Candidates from 14 crystals of space group R-3m are calculated one by one with PET-OMAD-S in UPET 0.3.1 until one has an elastic constant C33 of 113.5 GPa within 10.0 GPa. The table lists the mean nearest-neighbour distance of each candidate from previous calculations.

```
candidate,mean nearest-neighbour distance (Å)
LuTlTe2,3.11
Mg8Te3Se4S,2.77
MgHgO2,2.01
NaAg4Sb2,2.86
GaIn3Cd2O8,2.10
Cu5Pt3,2.61
KYO2,2.41
AgHF2,1.47
YAlN2,2.20
V2SiC,2.15
In2SbP,2.81
Mg4GaSb,2.74
Ag2Bi,2.89
InAlN2,2.13
```

Among crystals of space group R-3m, a larger mean nearest-neighbour distance has mostly gone with a lower elastic constant C33 in earlier results. The choice is guided by this.

The search begins with LuTlTe2, with an elastic constant C33 of 55.4 GPa. Too low. The next candidate has a smaller mean nearest-neighbour distance: Ag2Bi, at 2.89 Å, gives 114.3 GPa. This result is within tolerance of the target, so this is the crystal sought.